Among 11 crystals that contain oxygen, the one with a maximum zone-centre phonon frequency without LO shift of 537.3 cm⁻¹, within 20.0 cm⁻¹, was sought. The maximum zone-centre phonon frequency without LO shift was calculated for one candidate at a time at the CHGNet 0.3.0 level with the chgnet package.

The following table lists the candidates together with their mean nearest-neighbour distance, taken from earlier calculations.

```
candidate  structure  mean nearest-neighbour distance (Å)
Bi2TeO2       I4/mmm                                 2.58
TiNbV2O8        Cmmm                                 1.99
Sr2MnSiO6      P-3m1                                 2.01
LaCuMo2O6     P4/mmm                                 2.16
CsYWMoO8        P3m1                                 1.97
SrTiO3          P4mm                                 2.08
HfSiGeO6          P2                                 1.70
Ta2MoO8         Cmm2                                 1.89
SrZrO3          Amm2                                 2.18
TaInO3           R32                                 2.11
HfTiO4         P-4m2                                 1.98
```

For crystals that contain oxygen, earlier results indicate that the maximum zone-centre phonon frequency without LO shift is mostly lower when the mean nearest-neighbour distance is larger. This relation was applied in selecting the candidates.

For HfTiO4, the first candidate, the maximum zone-centre phonon frequency without LO shift was calculated as 635.3 cm⁻¹.

As the value was too high, SrTiO3 was taken next because of its larger mean nearest-neighbour distance of 2.08 Å. A value of 532.7 cm⁻¹ was obtained.

Since this result lies within the tolerance, the search was concluded with this crystal.